## Zn2Al3GaO8 (R-3m): choosing the share of Al replaced by In to reach a target volume per atom

For Zn2Al3GaO8 (R-3m), we search for the share of Al replaced by In that brings the volume per atom to 11.01 Å³ within 0.20 Å³. Each run is a MACE-MPA-0+D3(BJ) calculation in MACE. Only the settings 0, 33.3, 66.7 and 100 % can be computed, and the search is restricted to these values.

The first run, at 66.7 %, gives 11.54 Å³. The value is above the target. With only one point we cannot tell the direction, so we try 0 % next and get 9.84 Å³. A straight line through the last two runs reaches the target at about 46 %. The nearest available setting is 33.3 %, which gives 10.70 Å³. Neither 33.3 % nor 66.7 % gives a result within the tolerance, although the target of 11.01 Å³ lies between them and they are adjacent among the available settings. The closer of the two is 33.3 %, with 10.70 Å³. Drawing a straight line between their results gives an estimate of about 46 % for the target.